The biaxial strain in the (010) plane that brings GaIn2Sb3 (Cc) to a chosen density

The goal is to find the biaxial strain in the (010) plane at which the density of GaIn2Sb3 (Cc) comes to 5.324 g/cm³, give or take 0.007 g/cm³. The tool for this is PBE, run in VASP. The calculations could be run only at -1, -0.5, 0, +0.5 and +1 %.

The first run, at 0 %, gives 5.378 g/cm³. So far the value is too high. Physics tells us that stretching a crystal usually lowers its density. That points the search toward +1 %. The run there gives 5.307 g/cm³. The target is caught between 0 % and +1 %. So we run at +0.5 %, inside that range. It yields 5.343 g/cm³. The two neighbouring settings +0.5 % and +1 % enclose the target of 5.324 g/cm³. Yet neither result lands within the tolerance. There is no setting in between to try. The best available is +1 %, at 5.307 g/cm³. A linear estimate places the target near +0.76 %.